## Screening crystals that contain hafnium for a given density

Target: a density of 6.5 g/cm³, within 0.2 g/cm³. Candidates: 12 crystals that contain hafnium. Method: PW91 in SIESTA 5.4.2, one candidate per run. For each candidate, the mean atomic mass is known in advance. The table lists it.

| candidate | structure | mean atomic mass (u) |
|---|---|---|
| LaHfCoAu | Amm2 | 143.33 |
| HfO2 | rutile | 70.16 |
| HfGeO4 | P-6m2 | 52.52 |
| Hf4Ti2CN5 | P-3m1 | 74.31 |
| KScHf2O6 | Pmm2 | 53.70 |
| Ba2HfPbO6 | P4/mmm | 75.63 |
| ZrHfNb4N6 | C2/m | 60.45 |
| HfTa2Nb2C5 | Imm2 | 78.63 |
| ZrHf5C6 | C2/m | 87.98 |
| Sr2HfTiO6 | I4/m | 49.76 |
| Ba3Hf2TiO9 | P-3m1 | 64.06 |
| Sr2ZrHfO6 | I4/m | 54.09 |

Among crystals that contain hafnium, a higher mean atomic mass has mostly gone with a higher density in earlier results. The search uses this as a guide.

1. Run 1: Hf4Ti2CN5, with a density of 10.9 g/cm³.
2. Too high. A crystal with a lower mean atomic mass is chosen, HfGeO4 (52.52 u), and gives 3.3 g/cm³.
3. A straight line through the two latest results gives a mean atomic mass of about 61.69 u. ZrHfNb4N6 comes nearest with 60.45 u, and its result is 8.8 g/cm³.
4. The last two results define a straight line that reaches the target at a mean atomic mass of about 57.13 u. The next candidate, Sr2ZrHfO6 (54.09 u), gives 6.4 g/cm³.

The crystal meets the criterion, so no further candidate is needed. Total: four runs.